Which strain along [100] under uniaxial stress gives Si7C (Pm) a mean nearest-neighbour distance of 2.116 Å within 0.001 Å? Calculations with r2SCAN in GPAW 26.7.0 answer this. No settings other than -4.5, -3, -1.5 and 0 % can be run.

At 0 %, the first calculation yields 2.140 Å.

The search moves to -1.5 %, because the value is too high and stretching a crystal usually moves its atoms apart. The result there is 2.131 Å.

A linear estimate from the last two points gives about -4.0 %. The closest setting available, -4.5 %, gives 2.115 Å.

The tolerance is met, and the search concludes.